# Searching among crystals that contain aluminium for a target band gap

Calculations with PBE0 in VASP are used to identify which of 12 crystals that contain aluminium has a band gap of 1.728 eV, to within 0.080 eV. They are done one candidate at a time. The calculations use structures that had previously been relaxed with PBE. Each candidate's mean atomic mass is available beforehand and is shown in the table.

| candidate | mean atomic mass (u) |
|---|---|
| AlGaCu2O4 (C2/m) | 35.97 |
| Al2SbAs (R3m) | 62.66 |
| ScAlN2 (P4/mmm) | 24.99 |
| Al5GaAs2P4 (Pm) | 39.86 |
| YAlInN3 (I4mm) | 45.45 |
| AlInCu2O4 (C2/m) | 41.61 |
| Al2Ga7InAs10 (Pm) | 70.30 |
| YAlN2 (P3m1) | 35.98 |
| ScAlGaInS6 (R3) | 44.88 |
| InAlN2 (R3m) | 42.45 |
| AlP (zinc blende) | 28.98 |
| Sc2AlInO6 (R3) | 32.77 |

Among crystals that contain aluminium, a higher mean atomic mass has mostly been found together with a smaller band gap in earlier results. The search makes use of this.

Starting with Al5GaAs2P4, the band gap is found to be 2.889 eV.

Too high. We move to a higher mean atomic mass and take YAlInN3, whose mean atomic mass is 45.45 u. The result is 2.547 eV.

According to a straight line through the last two points, the target lies at a mean atomic mass of about 58.84 u. The remaining candidate closest to this is Al2SbAs (62.66 u), giving 1.726 eV.

With this value the target of 1.728 eV is met within the tolerance, and this crystal is taken as the one sought.